Target: an ionisation energy of 6.168 eV, within 0.030 eV. Candidates: 8 sheets that contain phosphorus. Each is calculated in turn with LAK, using VASP. Before these calculations, each structure was relaxed with PBEsol. From earlier calculations, the candidates have the following band gaps:

<table>
<tr><th>candidate</th><th>band gap (eV)</th></tr>
<tr><td>GeP</td><td>2.3</td></tr>
<tr><td>HgPSeS2</td><td>2.3</td></tr>
<tr><td>AlFeP2S6</td><td>0.6</td></tr>
<tr><td>SnPHSe3</td><td>1.7</td></tr>
<tr><td>SiP</td><td>2.5</td></tr>
<tr><td>PbP</td><td>0.9</td></tr>
<tr><td>SnPHS3</td><td>2.5</td></tr>
<tr><td>SnPHO3</td><td>4.4</td></tr>
</table>

Since earlier results for sheets that contain phosphorus mostly pair a larger band gap with a higher ionisation energy, the search is guided by the band gap. Starting with SnPHSe3, the calculation gives 5.426 eV. The result is below the target. A larger band gap is needed, so SiP (2.5 eV) comes next and gives 6.150 eV. SiP gives 6.150 eV and meets the target. In all, two runs were needed.